Among 15 crystals that contain magnesium, I searched for one with a band gap of 0.607 eV, within 0.100 eV. The calculations used PBEsol in VASP, one candidate per run. I looked up the formation energy for each candidate in earlier calculations. The table below lists them.

```json
[
  {"candidate": "Mg3Te2Se (Immm)", "formation energy (eV/atom)": -0.951},
  {"candidate": "Mg2CrMoN4 (P-6m2)", "formation energy (eV/atom)": -0.974},
  {"candidate": "MgCu2SiSe2S2 (Fmm2)", "formation energy (eV/atom)": -0.629},
  {"candidate": "Mg5ZnO6 (Cmmm)", "formation energy (eV/atom)": -2.588},
  {"candidate": "Mg2ZrO4 (I-42d)", "formation energy (eV/atom)": -2.932},
  {"candidate": "YMg2SbC (P4/mmm)", "formation energy (eV/atom)": -0.437},
  {"candidate": "MgSc2ZrO6 (P4/mmm)", "formation energy (eV/atom)": -2.639},
  {"candidate": "Mg2CrWO8 (Amm2)", "formation energy (eV/atom)": -2.313},
  {"candidate": "Mg2MoAs2F (P-6m2)", "formation energy (eV/atom)": -0.893},
  {"candidate": "MgCd2Hg3S6 (P3m1)", "formation energy (eV/atom)": -0.525},
  {"candidate": "Mg3Ag2P2S (P4/mmm)", "formation energy (eV/atom)": -0.508},
  {"candidate": "Mg2ZrHf2TiO10 (Cm)", "formation energy (eV/atom)": -3.313},
  {"candidate": "Mg3Ag5 (C222)", "formation energy (eV/atom)": -0.196},
  {"candidate": "MgZnCd2Se4 (I-4)", "formation energy (eV/atom)": -0.744},
  {"candidate": "Mg3Te2Se (P-3m1)", "formation energy (eV/atom)": -0.948}
]
```

Earlier results for crystals that contain magnesium show that those with a higher formation energy mostly have a smaller band gap. I used that to choose among the candidates.

1. The search began with MgCu2SiSe2S2. That gives 1.215 eV.
2. That is too high. So the next candidate has a higher formation energy: Mg3Ag5, at −0.196 eV/atom. It gives 0.000 eV.
3. The last two results, on a straight line, reach the target at a formation energy near −0.412 eV/atom. Among the candidates left, YMg2SbC is nearest with −0.437 eV/atom. It comes out at 0.000 eV.
4. The value is too low. Next came MgCd2Hg3S6, with a lower formation energy of −0.525 eV/atom. That gives 0.196 eV.

The short answer is that the search found nothing. In total it took four runs. Based on what we computed and on the search rule, the formation energy we need lies between −0.629 eV/atom and −0.525 eV/atom. I went through the candidates we had not tried yet. None of them has a formation energy in that range. The best we got was 0.196 eV, for MgCd2Hg3S6.